What biaxial strain in the (001) plane puts the volume per atom of Cs4SnS4 (P-43m) at 36.85 Å³? Within 0.10 Å³ is good enough. We try settings one by one with PBEsol in VASP. We can't pick any setting we like. We can run at 0, +1.2, +2.4 and +3.6 %, and only there.

At +3.6 %, the result is 38.83 Å³. That's our starting point.

Our value is too high. Because stretching a crystal usually gives it more volume, the next step is +1.2 %. It gives 37.51 Å³.

Put a straight line through those two points. The target sits at roughly 0.0 %. We run 0 %, the nearest setting, and get 36.90 Å³.

That is close enough to 36.85 Å³. The search is done after three runs.